The search described here concerns the pressure at which the minimum direct gap of BeS (zinc blende) attains 6.04 eV, allowing a deviation of 0.02 eV. It relies on calculations with LDA, run in GPAW. Prior to these calculations, the structures were relaxed with PBEsol. For this purpose, computations are limited to the values 0, 3, 6 and 9 GPa.

At 0 GPa, the first run produces a value of 5.63 eV. Because the initial run employed an extreme setting and its result fell short of the target, the search can continue in one direction only. The setting 3 GPa is taken next and yields 5.88 eV.

According to a linear estimate from the last two runs, the target lies at about 4.9 GPa. The calculation is carried out at 6 GPa, the nearest available setting, and produces 5.91 eV. The last step went in the right direction but not far enough. The next run is therefore made at 9 GPa, further along, and gives 6.03 eV. This agrees with the target within the tolerance, so no further calculation is required.